Which pressure gives SrCaTi2O6 (I-42m) a minimum direct gap of 2.371 eV, within 0.005 eV, is the question here, and calculations with PBEsol in Quantum ESPRESSO 7.5 settle it. Only the settings 0, 2, 4 and 6 GPa enter the calculations, so the answer must come from among them.

We begin at 0 GPa and obtain 2.273 eV. Because the opening run already sits at the end of the range and falls short of the target, the search can only continue in one direction. The next run uses 4 GPa and yields 2.345 eV. The linear estimate from the last two runs points to about 5.4 GPa. We run the nearest available setting, 6 GPa, and obtain 2.374 eV. This meets the target of 2.371 eV within the tolerance, so no further runs are needed.